**The volume per atom of Ti3SnS8 (P-4m2) versus the pressure, and where it meets the target**

The question is at which pressure the volume per atom of Ti3SnS8 (P-4m2) reaches 17.47 Å³, within 0.20 Å³. I answered it with calculations using PBE in VASP 6.6.1. Keep in mind that calculations could only be done for 0, 5, 10 and 20 GPa.

The first run, at 0 GPa, gives 19.48 Å³. Here the physics helps: pressure lowers the volume per atom. With the current value too high, the search moves to 5 GPa, giving 18.33 Å³. Linearly, the last two runs point to about 8.7 GPa. I used 10 GPa, the nearest setting, and got 17.51 Å³. That is within tolerance of the target, so the search stops here.